The effective electron mass of Ga5As3P2 (R3m) as the biaxial strain in the (0001) plane is varied

This section finds the biaxial strain in the (0001) plane that gives Ga5As3P2 (R3m) an effective electron mass of 0.170 mₑ, within 0.010 mₑ. All runs used PBEsol as implemented in VASP. Only -4.5, -3, -1.5 and 0 % are available as settings for the runs.

We started at 0 %. This gives 0.059 mₑ. The first run, at one end of the range of settings, gave a value below the target. All remaining settings lay on one side of it. We therefore ran -1.5 % next, which gave 0.066 mₑ.

The target was not yet reached, so we went on to -3 %. It gives 0.168 mₑ. This is within the tolerance, and the search ends.